## Search over uniaxial strain along z for a chosen pressure of Mo (bcc)

The aim was to find the uniaxial strain along z at which the pressure of Mo (bcc) reached 7.3 GPa, within 0.4 GPa. Calculations with r2SCAN in the unnamed code were used. Runs were possible only at -3, -2.5, -2, -1.5, -1 and -0.5 %.

At -0.5 %, the first run gave 1.4 GPa. It is known that stretching a crystal lowers the pressure in it. Because the current value was too low, -1 % was chosen next. It gave 2.8 GPa.

A straight line through the two latest runs gave about -2.61 % for the target, so the next run was at -2.5 %, the closest available. It gave 7.4 GPa. As this lay within the tolerance, the search stopped here, having used three runs.